Calculations with PET-MAD-S 1.6+D3(BJ) in UPET 0.3.1 are used to find which of 10 single layers that contain bromine has an energy above the bulk of 0.206 J/m² to within 0.010 J/m², treating one candidate at a time. The table below lists the mean nearest-neighbour distance of each candidate, as obtained in earlier calculations.

```
candidate  mean nearest-neighbour distance (Å)
TiBrN                                     2.20
WAsBr                                     2.57
CdBr2                                     2.78
In2BrClO2                                 2.29
MoAsBr                                    2.56
SbBr3                                     2.82
Ti2BrN2Cl                                 2.17
Sn2BrN                                    2.38
Mg2SnBr6                                  2.71
InBr3                                     2.69
```

In earlier results for single layers that contain bromine, the mean nearest-neighbour distances and energies above the bulk mostly move in opposite directions: a larger mean nearest-neighbour distance goes with a lower energy above the bulk. The search draws on this.

The first crystal taken up is Sn2BrN, and its energy above the bulk is found to be 0.328 J/m².

This is above the target, so a crystal with a larger mean nearest-neighbour distance is taken next. The choice is WAsBr, whose mean nearest-neighbour distance is 2.57 Å, and it gives 0.518 J/m².

The value for WAsBr lies further from the target than before, although the rule of thumb suggested otherwise. Factors other than the mean nearest-neighbour distance therefore play a role. The search is continued. As the value is too high, a candidate with a larger mean nearest-neighbour distance is selected, namely SbBr3, with 2.82 Å. Its result is 0.201 J/m².

This satisfies the tolerance, so the crystal is the one sought. The search required three runs in total.